Which of 12 films with (10-10) faces has a surface energy of 1.014 J/m², within 0.100 J/m²? We answer this one candidate at a time. Each calculation uses PET-OMat-S in UPET.

The mean nearest-neighbour distances below are taken from earlier calculations, one per candidate.

| candidate | crystal structure | film | mean nearest-neighbour distance (Å) |
|---|---|---|---|
| CoNi2Si6(10-10) | P-3m1 | 13.1 Å | 2.297 |
| TiVC2(10-10) | R-3m | 3.5 Å | 1.989 |
| Al3Ni2(10-10) | P-3m1 | 7.0 Å | 2.388 |
| V2AlC(10-10) | P6_3/mmc | 12.6 Å | 2.176 |
| Al3Pt2(10-10) | P-3m1 | 7.3 Å | 2.489 |
| AlGa(10-10) | R-3m | 8.3 Å | 2.733 |
| Ti2O(10-10) | CdI2 type | 7.7 Å | 2.075 |
| RbMnBr3(10-10) | P6_3/mmc | 13.2 Å | 2.878 |
| NiCuSb2(10-10) | P-3m1 | 10.5 Å | 2.540 |
| ZnSe(10-10) | wurtzite | 10.4 Å | 2.430 |
| CoAg(10-10) | R-3m | 5.4 Å | 2.481 |
| GeSn2C(10-10) | P6_3mc | 16.9 Å | 2.340 |

Earlier results for films with (10-10) faces show a pattern. Those with a larger mean nearest-neighbour distance mostly have a lower surface energy. This guides the choice.

First candidate: NiCuSb2(10-10), with a surface energy of 0.743 J/m². Too low. The next candidate needs a smaller mean nearest-neighbour distance. We take CoAg(10-10), at 2.481 Å. The result is 1.056 J/m². CoAg(10-10) gives 1.056 J/m², which meets the target. The answer is CoAg(10-10), after two runs.